### Which biaxial strain in the (0001) plane gives KNbO3 (R3m) the birefringence we want?

Calculations with PBEsol, run in the unnamed code, are used here to find the biaxial strain in the (0001) plane that brings the birefringence of KNbO3 (R3m) to -0.12 within 0.01. The calculations can only be run at a fixed set of settings: -2, -1, 0, +1 and +2 %.

The search opens at 0 %, with a result of -0.09. The value is above the target. With a single point the direction is unclear, so the next run is at -1 %, giving -0.07. The last step went the wrong way, so the next run is on the other side, at +1 %. It gives -0.11. That meets the target within the tolerance, so no further runs are needed.